Which biaxial strain in the (110) plane brings the volume per atom of BAs (zinc blende) to 13.89 Å³, give or take 0.04 Å³? The answer comes from PBEsol calculations in VASP. No values are stored for settings other than -1, 0, +1 and +2 %.

A first calculation at 0 % yields 13.63 Å³. It is known that stretching a crystal usually gives it more volume. With the current value too low, the next setting is +2 %, and it gives 14.11 Å³. By a linear estimate from the last two runs, the target lies at about +1.1 %. Running at +1 %, the nearest available setting, gives 13.87 Å³. That result is close enough to 13.89 Å³, and the search stops after three runs.